Question: which shear strain between [100] and [001] gives HfTi2V2N5 (Immm) a mean nearest-neighbour distance of 2.0416 Å, within 0.0020 Å? It is answered by runs with PBEsol in VASP 6.6.1. Only the following settings are available: 0, +1.5, +3 and +4.5 %.

Starting at 0 %, the result is 2.0741 Å. Result of the first run: too high, at an extreme setting. That leaves the settings on one side only. Next: +1.5 %, which gives 2.0641 Å. Next comes +4.5 %, the available setting nearest to +4.9 %, where a straight line through the last two runs reaches the target. It gives 2.0417 Å. The search therefore ends here, after three runs, with a result close enough to 2.0416 Å.